Matching a target formation energy within crystals of space group Cm

We search 10 crystals of space group Cm for a formation energy of -3.0081 eV/atom within 0.0800 eV/atom, computing one candidate at a time with LDA in VASP. Previous calculations supply the mean nearest-neighbour distance of all candidates, listed below.

| candidate | mean nearest-neighbour distance (Å) |
|---|---|
| Al2Cd3SiO8 | 1.8940 |
| Li2MgSiSe3S | 2.2830 |
| TiW3Si5 | 2.5256 |
| Mg2ZnSeS2 | 2.3682 |
| Si7Ge3SnC5 | 2.0127 |
| AlGa3P4 | 2.3377 |
| ZnCd3S4 | 2.3987 |
| AlGa4InN6 | 1.9271 |
| Al5GaSb3P3 | 2.4334 |
| TiTaNbVO8 | 1.8830 |

The choice follows a trend from earlier results for crystals of space group Cm. Where the mean nearest-neighbour distance is larger, the formation energy is mostly higher as well.

Mg2ZnSeS2 comes first, with a formation energy of -1.2014 eV/atom.

That is too high, so the next candidate has a smaller mean nearest-neighbour distance: Al2Cd3SiO8, with 1.8940 Å. It gives -2.2933 eV/atom.

To bring the value down, you take TiTaNbVO8, with a smaller mean nearest-neighbour distance (1.8830 Å), and obtain -3.0360 eV/atom.

The value is close enough to -3.0081 eV/atom, so this crystal is the answer.